## A target effective electron mass among crystals of space group Cm

The search covers 12 crystals of space group Cm for an effective electron mass of 0.081 mₑ, within 0.020 mₑ. Each candidate is run separately with mBJ in VASP 6.6.1. Structures come from an earlier relaxation with r2SCAN.

Earlier calculations already provide the minimum direct gaps of the candidates, shown here:

```
candidate    minimum direct gap (eV)
Mg2SiGeO6                        5.8
In4Te5O                          1.4
Zn6Al3GaO12                      3.1
Al3GaSe6                         1.8
LaSc5Al2O12                      5.0
Al2Ga3InN6                       2.7
Al2In4SbAs5                      0.5
ZrSnPb2Se6                       1.4
YScIn4N6                         2.5
Al3Ga3SbAs5                      1.3
MgPb4Se2S3                       1.7
Al2SiGeO7                        5.7
```

The choice is guided by earlier results for crystals of space group Cm: a larger minimum direct gap has mostly come with a larger effective electron mass.

The search starts with ZrSnPb2Se6, which gives 0.711 mₑ.

This is too high. The next candidate should have a smaller minimum direct gap. Al2In4SbAs5, at 0.5 eV, gives 0.074 mₑ.

With this result the search has found its crystal, after two runs.